The task is to find the pressure at which SiS2 (P2_1/c) has a maximum zone-centre phonon frequency without LO shift of 578.18 cm⁻¹, to within 1.00 cm⁻¹. The answer is sought through rVV10 calculations in VASP 6.6.1. Only the settings 0, 2, 4 and 8 GPa may be used for the runs.

The first calculation, at 0 GPa, yields 566.22 cm⁻¹.

The search began at the end of the range. That first value was too low. So the remaining settings all lie on one side. Next comes 2 GPa, which gives 572.01 cm⁻¹.

The straight line through the two most recent results meets the target at about 4.1 GPa. The nearest possible setting is 4 GPa, and it gives 577.85 cm⁻¹.

The result meets the target within the tolerance, and the search stops here, after three runs.

The runs described above are listed below in the order in which they were carried out.

```
pressure (GPa)  max. phonon at Γ, no LO shift (cm⁻¹)
0                                             566.22
2                                             572.01
4                                             577.85
```